A prescribed lattice parameter b for MgZn3O4 (Pmm2) and the share of O replaced by N required to reach it

Calculations with PET-OMat-S, performed with UPET, are used to establish at which share of O replaced by N the lattice parameter b of MgZn3O4 (Pmm2) comes to 6.5967 Å within 0.0030 Å. The settings open to calculation are restricted to 0, 6.25, 12.5 and 25 %.

At 12.5 %, the first run yields 6.5506 Å. Because the value is too low and the direction of the required change is not yet known, a second calculation is performed at 0 %. The result is 6.5381 Å. The last step went in the wrong direction, so the next run is made at 25 %, on the other side. It gives 6.5958 Å. This value lies within the tolerance of the target, so the search is concluded after three runs.